For AgGaS2 (I-42d), the ionisation energy depends on the thickness of a film with (110) faces. Using HSE06@PBE in GPAW, we search for the thickness of a film with (110) faces that gives 6.773 eV, within 0.002 eV. Structural relaxation was carried out separately, with PBEsol, prior to these calculations. Consider only 4, 6, 8 and 10 Å, since runs at any other setting are not possible here.

We begin at 10 Å and obtain 6.769 eV. At the outermost setting the value is too low. The remaining candidates all lie on one side, and the next is 6 Å. This run gives 6.787 eV. Since the target falls between the values at 6 Å and 10 Å, we try 8 Å, which lies in between, and obtain 6.774 eV. This lies within the tolerance, and the search ends.